Here there are 10 crystals that contain silver, and the goal is the one whose maximum zone-centre phonon frequency without LO shift comes to 278.26 cm⁻¹, within 20.00 cm⁻¹. Each candidate is calculated separately with MACE-MPA-0, using MACE 0.3.16.

From earlier calculations we already know the mean nearest-neighbour distance of each candidate, which is listed here:

| candidate | structure | mean nearest-neighbour distance (Å) |
|---|---|---|
| InAgSi2O6 | I-42m | 1.941 |
| Co2Cu3AgSn2 | R3m | 2.604 |
| AgPtRhBi | F-43m | 2.880 |
| Ag3AsO3 | R3c | 2.012 |
| CoAgAu2 | Pmm2 | 2.816 |
| FeAgAs | P4/nmm | 2.452 |
| Mg2Ag5 | C2/m | 2.902 |
| AgRu3 | Cmmm | 2.719 |
| CaAg2O2 | I4_1/amd | 2.145 |
| AgAuSb3 | C2 | 2.848 |

Among earlier results for crystals that contain silver, those with a larger mean nearest-neighbour distance mostly have a lower maximum zone-centre phonon frequency without LO shift, so that is what guides the choice here.

We start with AgAuSb3, and its maximum zone-centre phonon frequency without LO shift comes out as 130.01 cm⁻¹.

We're below the target, so we pick Co2Cu3AgSn2, whose mean nearest-neighbour distance of 2.604 Å is smaller. That gives 200.74 cm⁻¹.

Following a straight line through the last two results lands at a mean nearest-neighbour distance near 2.337 Å. FeAgAs, at 2.452 Å, is the nearest remaining match, and it gives 223.52 cm⁻¹.

Drawing a straight line through the last two points, the target should sit near a mean nearest-neighbour distance of 2.087 Å. The closest remaining candidate is CaAg2O2, at 2.145 Å, which gives 543.86 cm⁻¹.

We were aiming for 278.26 cm⁻¹, and combining everything computed so far with the rule we searched by, the wanted crystal should have a mean nearest-neighbour distance between 2.145 Å and 2.452 Å. The trouble is that no untried candidate lies in that range. Across four runs, the closest value was 223.52 cm⁻¹, for FeAgAs.